The aim was to identify the biaxial strain in the (001) plane at which Li3SbO4 (I4/mmm) has a maximum zone-centre phonon frequency without LO shift of 700 cm⁻¹, within 1 cm⁻¹. To this end, PBEsol calculations were carried out with the unnamed code. The search is limited to the values 0, +0.8, +1.6 and +2.4 %, at which calculations can be performed.

A value of 690 cm⁻¹ resulted from the initial run at 0 %.

The first run was performed at an end of the range of settings and fell short of the target. The remaining candidates therefore lay on one side only, and the calculation was repeated with +1.6 %, giving 696 cm⁻¹.

A straight line through the last two runs reaches the target at about +2.67 %. The nearest available setting, +2.4 %, gave 700 cm⁻¹.

The target of 700 cm⁻¹ is thus met within the tolerance, and the search was concluded after three runs.

The runs described above are summarized below in chronological order.

```
strain (%)  max. phonon at Γ, no LO shift (cm⁻¹)
0                                            690
1.6                                          696
2.4                                          700
```